Selecting one of the crystals of space group P4/nmm that contain nitrogen by bulk modulus

Which of 8 crystals of space group P4/nmm that contain nitrogen has a bulk modulus of 188.06 GPa, within 7.00 GPa? To answer this, candidates are calculated one after another using PET-MAD-S 1.6 in UPET.

Earlier calculations give the following values of formation energy for the candidates.

| candidate | formation energy (eV/atom) |
|---|---|
| TaNbN | −0.862 |
| SrZnNF | −1.793 |
| CaPdBN | −1.063 |
| TaRuN | −0.732 |
| VAlN | −0.700 |
| RuWN | −0.080 |
| ThBrN | −2.314 |
| SrSiN2 | −1.114 |

For crystals of space group P4/nmm that contain nitrogen, previous results indicate that the bulk modulus is mostly higher where the formation energy is higher, and the search makes use of this.

First to be calculated is ThBrN, with a bulk modulus of 52.89 GPa. This is too low, so a crystal with a higher formation energy comes next: CaPdBN, whose formation energy is −1.063 eV/atom. It gives 121.12 GPa. Since the result is below the target, VAlN is chosen next for its higher formation energy of −0.700 eV/atom. Its result is 169.73 GPa. The value falls short of the target, so the next candidate should have a higher formation energy. RuWN, at −0.080 eV/atom, gives 336.84 GPa. The search ends without a match. Judging by the results so far and the rule used to guide the search, the sought crystal should have a formation energy between −0.700 eV/atom and −0.080 eV/atom, yet none of the untried candidates falls within that range. The closest result was that of VAlN, at 169.73 GPa.